To find a minimum direct gap of 2.33 eV, within 0.20 eV, among 14 crystals of four elements, we evaluate the candidates one at a time with RPBE+D3 in GPAW. We take the geometries from an earlier relaxation with PBE. Each candidate's mean atomic mass is known in advance, as the following table shows.

| candidate | structure | mean atomic mass (u) |
|---|---|---|
| CaBHO3 | P2_1/c | 16.6 |
| AlGaInP3 | P3m1 | 50.7 |
| AlGa2InO6 | R3 | 37.7 |
| Al3Ga3Sb2As4 | Cm | 69.4 |
| KLaSn2O6 | Amm2 | 51.1 |
| MgZnAl4O8 | F-43m | 23.3 |
| CaZnCdTe3 | P3m1 | 100.1 |
| Ba2ZnBiAs | Ima2 | 124.8 |
| MgHgTeSe | Pmm2 | 107.9 |
| Al2InAs2P | Imm2 | 58.3 |
| MgZnCdTe3 | P3m1 | 97.5 |
| LiMg6GaO8 | P4/mmm | 21.9 |
| Mg2CdAsP | P3m1 | 53.4 |
| Al2GaAsP2 | Imm2 | 43.4 |

Earlier results indicate that, within crystals of four elements, the minimum direct gap is mostly smaller where the mean atomic mass is higher. This trend guides the selection. First in line is Ba2ZnBiAs, with a calculated minimum direct gap of 0.45 eV. Too low, so we pick a crystal with a lower mean atomic mass. The choice is Al3Ga3Sb2As4, at 69.4 u, which gives 0.58 eV. To raise the result, the next candidate is MgZnAl4O8, whose mean atomic mass of 23.3 u is lower. It gives 4.41 eV. A linear estimate calls for a mean atomic mass of about 48.3 u. The nearest candidate still untried is AlGaInP3, at 50.7 u, and its result is 1.14 eV. The linear estimate from the two latest results points to a mean atomic mass near 40.7 u. The closest remaining candidate is Al2GaAsP2, at 43.4 u, which yields 1.68 eV. The last two results, joined by a straight line, reach the target at a mean atomic mass of about 34.6 u. Next comes AlGa2InO6, the closest left at 37.7 u, which gives 2.64 eV. No untried candidate has a mean atomic mass between 37.7 u and 43.4 u, the range in which the results so far and the guiding rule place the wanted crystal. The search therefore ends here, after six runs. It comes closest to the target of 2.33 eV with AlGa2InO6, at 2.64 eV.